### A search of crystals of three elements by longitudinal speed of sound

Which of 10 crystals of three elements has a longitudinal speed of sound of 5.977 km/s, within 0.100 km/s? To find out, I calculated the longitudinal speed of sound for one candidate at a time. I used PBEsol in GPAW.

Earlier calculations provide the volume per atom of all candidates. These values are listed below.

```
candidate     structure  volume per atom (Å³)
Al2SbAs            P3m1                25.924
Hf3TaC4           Pm-3m                11.919
Mg4SeO3           Pm-3m                12.575
AlGaIr2          P4/mmm                13.636
GaInAs2           P-4m2                25.480
YAlO3              P3m1                11.812
CaMgGe     half-Heusler                25.308
GeSnS2               Pm                21.157
ZrSiS            P4/nmm                16.555
Sr3PbF8           Pm-3m                16.223
```

The choice of candidate follows earlier results. For crystals of three elements, the longitudinal speed of sound mostly falls as the volume per atom rises.

The first candidate is Mg4SeO3. Its longitudinal speed of sound comes out as 7.595 km/s.

Since the value is too high, the search moves to a larger volume per atom. The next candidate is GeSnS2, with 21.157 Å³. It gives 3.999 km/s.

The last two results define a straight line. On this line, the target lies at a volume per atom of about 16.436 Å³. The next candidate is ZrSiS, with 16.555 Å³. It gives 7.328 km/s.

After three runs, no matching crystal was found. The search rule and the earlier results set the expected volume per atom between 16.555 Å³ and 21.157 Å³. However, no untried candidate has a volume per atom in this interval. The nearest result belongs to ZrSiS, with a value of 7.328 km/s.